We calculate the effective electron mass of TaNbAl2N4O2 (P1) with PBE in Quantum ESPRESSO 7.5 at several values of the biaxial strain in the (001) plane, and stop when it reaches 3.3 mₑ within 0.1 mₑ. At present the workflow accepts just the settings -1, 0, +1 and +2 %.

At 0 %, the first calculation yields 3.0 mₑ.

We are below the target, but one result cannot show the direction. A second run at -1 % gives 3.3 mₑ.

This is within the tolerance, so the search ends.